# Selecting one of the crystals of space group R3m by its mean nearest-neighbour distance

A crystal with a mean nearest-neighbour distance of 1.9762 Å, within 0.0300 Å, is sought among 14 crystals of space group R3m. One candidate at a time is calculated with PET-OMat-S in UPET. The mean atomic mass is available for all candidates and appears in the following table.

| candidate | mean atomic mass (u) |
|---|---|
| FeSbO3 | 45 |
| Mn2CoAuSb2 | 102 |
| Cd2AgAuAs2 | 113 |
| GaIn6P7 | 70 |
| Ta3VWC5 | 84 |
| Al3Ga2Sb2As3 | 69 |
| GePb2C | 125 |
| CdPbS2 | 96 |
| Ge2Sn3C9 | 44 |
| Ag3Au3Sb2 | 145 |
| Sc2Ni2SnSe | 67 |
| ZnPtP2 | 81 |
| Mg4CdTe5 | 85 |
| LiGaTe2 | 83 |

Earlier results are available for crystals of space group R3m. They show that the mean nearest-neighbour distance mostly rises with the mean atomic mass, so a higher mean atomic mass points to a larger mean nearest-neighbour distance. This guides the selection. The first candidate is LiGaTe2, with a mean nearest-neighbour distance of 2.6259 Å. Since the value is too high, Ge2Sn3C9 is taken next for its lower mean atomic mass of 44 u. The result is 1.8219 Å. Drawing a straight line through the last two results gives a mean atomic mass near 51 u. FeSbO3, with a mean atomic mass of 45 u, is the nearest candidate left and yields 1.9707 Å. The result agrees with the target of 1.9762 Å within the tolerance. This crystal is the one looked for.